The task is to find, among 11 crystals of space group P4mm that contain ruthenium, a crystal with an elastic constant C13 of 136 GPa, to within 3 GPa. Each candidate is calculated separately with PBEsol in VASP. The formation energy of each candidate has been calculated before. These results are collected below.

| candidate | formation energy (eV/atom) |
|---|---|
| Al3NiIrRu | -0.7878 |
| TaAlCoRu | -0.4971 |
| TiNbPtRu | -0.5972 |
| AlCuIrRu | -0.1749 |
| TaAlRhRu | -0.6601 |
| TiAlIrRu | -0.9007 |
| TiTaCuRu | -0.2455 |
| NbAlCoRu | -0.4299 |
| IrRuSiGe | -0.3642 |
| TaAl3Ru2 | -0.5350 |
| Al3PtRhRu | -0.9530 |

For crystals of space group P4mm that contain ruthenium, earlier results suggest a pattern. Where the formation energy is higher, the elastic constant C13 is mostly higher as well. We let this guide the search.

1. Our first calculation is for TaAlRhRu. The elastic constant C13 is 201 GPa.
2. The value is above the target. We therefore choose Al3PtRhRu, which has a lower formation energy of -0.9530 eV/atom, and obtain 136 GPa.

That value is near enough to the target, and we stop here with this crystal.